Problem: from 9 crystals that contain tungsten, find a crystal with a density of states near the Fermi level of 0.499 states/eV per atom (tolerance 0.020 states/eV per atom). The density of states near the Fermi level is computed with TPSS in VASP for one candidate at a time. The structures used here come from an earlier relaxation with r2SCAN. The mean atomic mass of each candidate is known beforehand. The values are:

```json
[
  {"candidate": "AlW (P3m1)", "mean atomic mass (u)": 105},
  {"candidate": "KSrNbWO6 (F-43m)", "mean atomic mass (u)": 50},
  {"candidate": "IrWO4 (Cmmm)", "mean atomic mass (u)": 73},
  {"candidate": "Pd2W3Si4 (C2/m)", "mean atomic mass (u)": 97},
  {"candidate": "Ta2W3CN4 (P-6m2)", "mean atomic mass (u)": 98},
  {"candidate": "Ti4WC2N3 (R3m)", "mean atomic mass (u)": 44},
  {"candidate": "TiW3Si5 (Cm)", "mean atomic mass (u)": 82},
  {"candidate": "WSiC2 (P3m1)", "mean atomic mass (u)": 59},
  {"candidate": "Nb2PtW (Amm2)", "mean atomic mass (u)": 141}
]
```

Earlier results for crystals that contain tungsten show that those with a higher mean atomic mass mostly have a higher density of states near the Fermi level. This guides the choice of candidates.

First, IrWO4 is calculated, with a density of states near the Fermi level of 0.252 states/eV per atom.

The last value is too low. Choosing a higher mean atomic mass leads to AlW, with a mean atomic mass of 105 u, which gives 0.654 states/eV per atom.

From a linear estimate, the target corresponds to a mean atomic mass of roughly 93 u. We therefore calculate Pd2W3Si4, whose mean atomic mass of 97 u is nearest to this, and obtain 0.594 states/eV per atom.

The last two points, taken on a straight line, give about 84 u as the mean atomic mass for the target. The nearest remaining crystal is TiW3Si5, at 82 u, and it yields 0.388 states/eV per atom.

After four runs, the search stops. The guiding rule, applied to the results so far, calls for a mean atomic mass between 82 u and 97 u, and no candidate that remains untried has a mean atomic mass in that interval. The nearest value was found for Pd2W3Si4: 0.594 states/eV per atom.